## Which of the crystals of space group Cm that contain nitrogen has the wanted band gap

The question is this. Which of 15 crystals of space group Cm that contain nitrogen has a band gap of 3.95 eV, within 0.09 eV? The band gap is calculated for one candidate at a time, with PBEsol in VASP 6.6.1. The geometries were not relaxed with the same method. They had been relaxed with PBE in advance. Below, the candidates appear with their known mean atomic mass.

```
candidate   mean atomic mass (u)
Al3GaB2N6                  21.36
TaNb5N6                    60.79
In3PN2                     67.24
Sc3AlGa2N6                 32.11
Ti4SN4O                    29.56
HfSi3Ge2N8                 37.15
Ga3AlN4                    36.52
Ti2Nb3VN6                  42.45
TiNb5C3N3                  49.20
HfGeN2O                    59.03
ScAlIn4N6                  51.27
Ga3SbAsPN2                 58.10
YAlGa4N6                   39.90
GaIn3N4                    58.78
Al2Ga3InN6                 38.50
```

Among crystals of space group Cm that contain nitrogen, a higher mean atomic mass mostly goes with a smaller band gap. We use this to guide the search. We begin with GaIn3N4. The result is 0.00 eV. The value is too low. A lower mean atomic mass is called for, so Ti4SN4O comes next (29.56 u). The result is 1.72 eV. The result lies below the target. We therefore turn to a crystal with a lower mean atomic mass: Al3GaB2N6, at 21.36 u. Its value is 3.90 eV. The search is complete after three runs. This is the crystal sought.